SrTiO3 (cubic perovskite): biaxial strain in the (001) plane required for a given electronic permittivity

The biaxial strain in the (001) plane is sought at which SrTiO3 (cubic perovskite) has an electronic permittivity of 6.432 (tolerance 0.004). Runs are done with PBEsol in VASP 6.6.1. Calculations are restricted to the settings 0, +1, +2 and +3 %.

Starting at 0 %, the result is 6.378.

Setting +1 % was chosen next. The first run, at the end of the available range, had given a value below the target, which leaves only settings on one side. The run with +1 % gives 6.404.

A straight line through the two latest points meets the target near +2.1 %, so +2 % is chosen. Result: 6.431.

The search ends here, since the result is close enough to the target. Total: three runs.